## Control of the density of CdSe (wurtzite) through the strain along [0001] under uniaxial stress

The aim was a density of 5.650 g/cm³ for CdSe (wurtzite), within 0.004 g/cm³, by varying the strain along [0001] under uniaxial stress. Calculations used PBEsol in GPAW. Only -2, -1, 0, +1 and +2 % are available as settings for the runs.

A first calculation at 0 % yields 5.672 g/cm³.

It is known that stretching a crystal usually lowers its density. The result so far was too high, so the next setting was +1 %. This gave 5.651 g/cm³. This is within the tolerance, and the search ends.